To identify which of 12 crystals of space group P-6 has a shear modulus of 38 GPa, within 6 GPa, candidates are calculated singly with PBEsol in the unnamed code.

The formation energy of each candidate is known from earlier calculations and is listed below.

| candidate | formation energy (eV/atom) |
|---|---|
| Fe6SiGeB | −0.3217 |
| Ta2WN3 | −0.9158 |
| HfTaVN3 | −1.2667 |
| TaReMoP3 | −0.6960 |
| TaNbN2 | −1.3325 |
| TaNbMoP3 | −0.9560 |
| Pt6SiGe2 | −0.4689 |
| Ta2NbN3 | −1.3365 |
| TaVN2 | −1.2643 |
| Hf3Si3N8 | −1.2139 |
| Pd6SiGe2 | −0.6358 |
| Ta2MoN3 | −0.9655 |

As a guide, earlier data on crystals of space group P-6 show that the shear modulus is mostly lower for those whose formation energy is higher. For HfTaVN3, the first candidate, the shear modulus comes out as 157 GPa. With the result too high, the search turns to a higher formation energy. Pd6SiGe2, with −0.6358 eV/atom, gives 45 GPa. The value lies above the target, so Pt6SiGe2, whose formation energy is higher at −0.4689 eV/atom, is calculated next. It gives 40 GPa. This crystal therefore meets the criterion, and the search stops after three runs.